Screening crystals that contain hafnium by transverse speed of sound

The aim is to find, among 14 crystals that contain hafnium, one with a transverse speed of sound of 4.204 km/s, within 0.060 km/s. Candidates are calculated one by one with PBE in VASP 6.6.1. For each candidate, the volume per atom from earlier calculations is as follows:

| candidate | volume per atom (Å³) |
|---|---|
| HfNbN2 (P4/mmm) | 11.229 |
| HfAs (rock salt) | 19.893 |
| KLaHf2O6 (P4/mmm) | 14.017 |
| Hf2TiSi3C6 (P31m) | 12.746 |
| HfB (rock salt) | 14.132 |
| HfAl2GeO6 (P4/mmm) | 9.935 |
| HfGeO4 (Cmmm) | 11.263 |
| ZrHf3N4 (Cmmm) | 11.782 |
| HfCrN2 (P4/mmm) | 10.619 |
| Hf3Si3N8 (R3) | 11.844 |
| ZrHfSi2 (P4/mmm) | 19.407 |
| Zr2HfN3 (I4/mmm) | 11.985 |
| Zr2HfSnO8 (P-42m) | 11.401 |
| Hf3TiN4 (Pm-3m) | 11.234 |

The choice draws on earlier results for crystals that contain hafnium: there, a larger volume per atom usually comes with a lower transverse speed of sound.

The first candidate is Hf2TiSi3C6, with a transverse speed of sound of 3.381 km/s. Since the result lies below the target, HfAl2GeO6 comes next, with a smaller volume per atom of 9.935 Å³. Its value is 4.190 km/s. After two runs, HfAl2GeO6 gives 4.190 km/s, meeting the target.